Which biaxial strain in the (0001) plane brings Li2TaNbO6 (R-3) to the wanted minimum direct gap?

This report tracks a search: we vary the biaxial strain in the (0001) plane for Li2TaNbO6 (R-3) until its minimum direct gap reaches 2.838 eV within 0.010 eV, calculating with PBE in VASP. We restrict the search to -1.5, 0, +1.5 and +3 %, since the setup allows runs at these settings only.

The first result is 2.947 eV, at 0 %.
This is too high, and one run does not show which way to go, so we make a second run at +1.5 %. It gives 2.879 eV.
The last two runs define a straight line that meets the target at roughly +2.4 %. We take +3 %, the nearest available setting, and obtain 2.813 eV.
Neither +1.5 % nor +3 % reaches the tolerance, although 2.838 eV lies between their results. The search therefore stops with +3 % as the nearest setting, giving 2.813 eV, and estimates by a straight line that the target falls at about +2.4 %.